Finding the share of P replaced by As that gives TaNbP2 (Imm2) a wanted distance to the site's neighbours

This section searches for the share of P replaced by As that brings the distance to the site's neighbours of TaNbP2 (Imm2) to 2.5866 Å, within 0.0009 Å. All runs use SevenNet-l3i5 in SevenNet 0.13.0. We can only run the calculations at 0, 6.25, 12.5 and 25 %.

We begin with a run at 6.25 %, which gives 2.5784 Å. The value lies below the target. Since a single run does not tell us the direction, we try 0 % next and obtain 2.5476 Å.

The last change takes us the wrong way. We therefore switch to 12.5 %, on the other side, and obtain 2.5842 Å. The last step goes in the right direction but not far enough, so we move on to 25 %. This gives 2.5888 Å. The target of 2.5866 Å lies between the results for 12.5 % and 25 %, two neighbouring settings, but neither result falls within the tolerance. The closest is 25 %, with 2.5888 Å. A straight line between the two results reaches the target at about 19.0 %.